**Pressure as a control parameter for the mean nearest-neighbour distance of Pb5Te4S (I4/mmm)**

It is to be determined at which pressure the mean nearest-neighbour distance of Pb5Te4S (I4/mmm) reaches 3.1140 Å, within 0.0020 Å. This is answered by calculations with PBE in VASP. Calculations can be performed only at 0, 0.5, 1, 1.5 and 2 GPa.

At 0 GPa, a value of 3.1542 Å is obtained in the first run. The value obtained so far is too high. Since pressure usually brings the atoms closer together, the next run is made with 1 GPa, which gives 3.1335 Å. From a linear estimate based on the last two results, the target is expected near 1.94 GPa. The closest setting that can be used is 2 GPa, where 3.1142 Å is obtained. The target is thereby met within the tolerance, so no further runs are made.

The runs described in this section are collected below in the sequence in which they were made.

| pressure (GPa) | mean nearest-neighbour distance (Å) |
|---|---|
| 0 | 3.1542 |
| 1 | 3.1335 |
| 2 | 3.1142 |